## Finding a target band gap among crystals of space group I4/mcm

Which of 11 crystals of space group I4/mcm has a band gap of 2.3 eV, within 0.1 eV? We calculate the band gap with WC in SIESTA, one candidate at a time. We already know the mean nearest-neighbour distance of each candidate from previous calculations. The values are as follows.

```
candidate	mean nearest-neighbour distance (Å)
ScAlO3	1.9130
LaLuO3	2.2173
InP	2.7426
KInS2	2.7165
SrTiO3	2.0952
LuScO3	2.1406
GaInSe2	2.6429
PbTiO3	2.1199
SrHfO3	2.1757
AlPt3	2.6353
Al2Cu	2.5183
```

The choice follows a trend seen in earlier results for crystals of space group I4/mcm. Those with a larger mean nearest-neighbour distance mostly have a smaller band gap. First we calculate InP, which gives a band gap of 0.0 eV. The result falls short, so we pick LaLuO3, whose mean nearest-neighbour distance is smaller at 2.2173 Å. We obtain 2.3 eV. This is the crystal we are looking for, so the search stops here.